# Tuning the density of GeBiSbTe4 (R3m) by biaxial strain in the (0001) plane

This section determines, by rev-vdW-DF2 calculations in VASP 6.6.1, the biaxial strain in the (0001) plane for which the density of GeBiSbTe4 (R3m) is 6.92 g/cm³, within 0.01 g/cm³. No settings other than -2, -1, 0, +1 and +2 % are accessible to calculation.

A first calculation at -1 % gives a value of 6.86 g/cm³. At this stage the result was too low. It is known that stretching a crystal usually lowers its density. Accordingly, the search moved to -2 %, where the calculated value was 6.92 g/cm³. As this is within the tolerance of the target value, no further runs were made. The search required two runs.